The question is at which strain along [1-100] under uniaxial stress the density of ZrWMo4N6 (P3m1) reaches 10.00 g/cm³, within 0.02 g/cm³. Calculations with r2SCAN in VASP answer it. No settings other than -3, -1.5, 0, +1.5 and +3 % were accessible to the calculations.

The first run, at +1.5 %, gives 9.84 g/cm³. The value so far is too low. Since stretching a crystal usually lowers its density, the next setting is −1.5 %, which gives 10.00 g/cm³. This falls within the tolerance, which concludes the search.